**TiS2 (rutile) and the pressure needed for a target mean nearest-neighbour distance**

We look for the pressure that brings the mean nearest-neighbour distance of TiS2 (rutile) to 2.356 Å, within 0.002 Å, using r2SCAN calculations in VASP. Each candidate setting must come from this list: 0, 2, 4 and 6 GPa.

The first run, at 0 GPa, gives 2.370 Å. The value so far is too high. Since pressure usually brings the atoms closer together, the next run moves to 4 GPa, which gives 2.350 Å. A linear estimate places the target around 2.8 GPa. We take the nearest setting, 2 GPa, and obtain 2.360 Å. Between 2 GPa and 4 GPa, which are adjacent settings, the result passes through 2.356 Å somewhere, but neither setting lands close enough. 2 GPa gets nearest, at 2.360 Å. A straight-line estimate places the crossing at about 2.8 GPa.